This experiment searches 14 crystals of two elements for a density of 3.27 g/cm³, with a tolerance of 0.20 g/cm³. The density of each candidate is obtained separately with revPBE in VASP 6.6.1. For each candidate the mean atomic mass is known in advance. The table gives these values.

| candidate | mean atomic mass (u) |
|---|---|
| CoO (WC type) | 37.5 |
| BaS (rock salt) | 84.7 |
| ZrS (rock salt) | 61.6 |
| PbSe (CsCl type) | 143.1 |
| CaO (rock salt) | 28.0 |
| BeTe (zinc blende) | 68.3 |
| FeO (rock salt) | 35.9 |
| ZrB2 (P6/mmm) | 37.6 |
| LuPd3 (Cu3Au type) | 123.6 |
| AlRu (CsCl type) | 64.0 |
| SnS (Cmmm) | 75.4 |
| NbTe (WC type) | 110.3 |
| ScAl (CsCl type) | 36.0 |
| CuI (zinc blende) | 95.2 |

Among crystals of two elements, earlier calculations indicate that a higher mean atomic mass usually goes with a higher density, and the search is guided accordingly.

1. ZrB2 is calculated first, giving a density of 6.00 g/cm³.
2. Since the value lies above the target, CaO is chosen for its lower mean atomic mass of 28.0 u. Its result is 3.20 g/cm³.

The search stops at CaO, whose result of 3.20 g/cm³ meets the target. Total: two runs.